To find the biaxial strain in the (0001) plane giving WMoS4 (P-6m2) a density of 6.50 g/cm³ (tolerance 0.02 g/cm³), a series of LDA calculations was run in SIESTA. Only the settings -2, -1, 0, +1 and +2 % can be run.

At +1 %, the calculated value is 6.59 g/cm³.
The current result is too high. Since stretching a crystal usually lowers its density, the next run uses +2 %, on the side this indicates. It gives 6.49 g/cm³.
This meets the target of 6.50 g/cm³ within the tolerance, and the search stops here.